The question here is at which biaxial strain in the (001) plane the volume per atom of Ga2InAs3 (I-4m2) reaches 24.787 Å³, within 0.050 Å³. Calculations with PBE+D3(BJ) in SIESTA answer it. Since the calculations can only be done at -1.2, 0, +1.2 and +2.4 %, the question really comes down to which of these settings gets closest.

I started at +2.4 %, which gives 25.691 Å³.

The current result is too high, and stretching a crystal usually gives it more volume. Putting those two together, the next setting to try was +1.2 %. It gave 25.404 Å³.

Drawing a straight line through the last two results puts the target at roughly −1.4 %. The closest setting I could use is −1.2 %, and it gives 24.779 Å³.

This result is within the tolerance, which ends the search.